The question is which of 12 crystals of space group C2 has a band gap of 1.15 eV, within 0.10 eV. We calculate the band gap for one candidate at a time, with r2SCAN in the unnamed code. The table below lists the mean nearest-neighbour distance of each candidate, known from earlier calculations.

| candidate | mean nearest-neighbour distance (Å) |
|---|---|
| TiSn2O6 | 1.9170 |
| MgZn3Se2S2 | 2.3835 |
| KAgSb2S4 | 2.5381 |
| Si4GeC3O16 | 1.4700 |
| Sn2SeS3 | 2.4343 |
| Mg3ZnTe2Se2 | 2.5665 |
| NbNiSi2Ge2 | 2.6092 |
| Sn4Se7S | 2.5154 |
| Ge4Se7S | 2.3373 |
| Al3Ga2As5 | 2.4560 |
| In4SeS5 | 2.5755 |
| Si4Se7S | 2.2529 |

To guide the choice, we rely on a trend seen in earlier results for crystals of space group C2: where the mean nearest-neighbour distance is larger, the band gap is mostly smaller.

1. The first calculation, for MgZn3Se2S2, gives 2.53 eV.
2. That is too high, so a crystal with a larger mean nearest-neighbour distance is next: NbNiSi2Ge2, with a mean nearest-neighbour distance of 2.6092 Å. It gives 0.00 eV.
3. The last two results, on a straight line, point to a mean nearest-neighbour distance of roughly 2.5066 Å. Among those left, Sn4Se7S is closest (2.5154 Å). Result: 1.75 eV.
4. Joining the two latest results by a straight line, we expect the target near a mean nearest-neighbour distance of 2.5476 Å. We take KAgSb2S4, whose mean nearest-neighbour distance of 2.5381 Å is nearest, and obtain 1.19 eV.

This value matches the target of 1.15 eV, so the crystal is the one sought, and we stop here.